We run VASP with PBE at several values of the biaxial strain in the (010) plane until the mean nearest-neighbour distance of HfCo2PdSi4 (Pm) lies within 0.001 Å of 2.375 Å. We restrict the calculations to the settings -2.25, -1.5, -0.75 and 0 %, since the setup admits no others.

The first run, at 0 %, gives 2.379 Å. The current value is too high. Since stretching a crystal usually moves its atoms apart, the search moves to -1.5 %, which gives 2.371 Å. A linear estimate from the last two runs places the target near -0.75 %. We run at -0.75 %, the closest setting available, and obtain 2.375 Å. With 2.375 Å at -0.75 %, we reach the target of 2.375 Å. We stop after three runs.